The question is at which share of Hf replaced by Ti the volume per atom of Hf3SnO8 (P3m1) comes to 25.952 Å³, within 0.200 Å³. It is settled by PBE calculations run in CP2K. Calculations are available at 0, 33.3, 66.7 and 100 % and at no other settings.

A first calculation at 33.3 % yields 28.439 Å³. Too high. With one point the direction is unknown, so the next run is at 100 %, giving 25.959 Å³. Close enough to 25.952 Å³, and the search stops here.